### Matching a desired density within crystals that contain vanadium

This search goes through 10 crystals that contain vanadium to find a density of 6.95 g/cm³ within 0.10 g/cm³. The calculations use PBEsol in CP2K, one candidate at a time.

The mean atomic mass is available for all candidates and appears in the following table.

```
candidate        structure  mean atomic mass (u)
LuYV2O8                I-4                 41.15
VSn2                  Fddd                 96.12
VMo3                 Fm-3m                 84.70
BiVO4               P4/nbm                 53.99
VB               rock salt                 30.88
NbVO5               Pmn2_1                 31.98
VSiGe                 I4mm                 50.55
NbVMo2O8              P2/m                 38.65
VCoSn         half-Heusler                 76.19
NbVGa2Pb4O12        I4/mmm                 65.20
```

The choice of candidates is guided by earlier results for crystals that contain vanadium. In these, the density is mostly higher when the mean atomic mass is higher.

The first candidate is VCoSn, with a density of 7.85 g/cm³. This result is too high, so the next candidate should have a lower mean atomic mass. It is NbVGa2Pb4O12, with a mean atomic mass of 65.20 u, and gives 8.81 g/cm³. The result for NbVGa2Pb4O12 moved away from the target, against the rule of thumb. The mean atomic mass is therefore not all that counts. Since the value is too high, NbVMo2O8 is taken next for its lower mean atomic mass of 38.65 u. The result is 5.93 g/cm³. A straight line through the last two results puts the target at a mean atomic mass of about 48.05 u. Of the remaining candidates, VSiGe comes nearest, with 50.55 u. It gives 6.14 g/cm³. Since the value is too low, BiVO4 is taken next for its higher mean atomic mass of 53.99 u. The result is 6.99 g/cm³. The result agrees with the target of 6.95 g/cm³ within the tolerance. This crystal is the one looked for.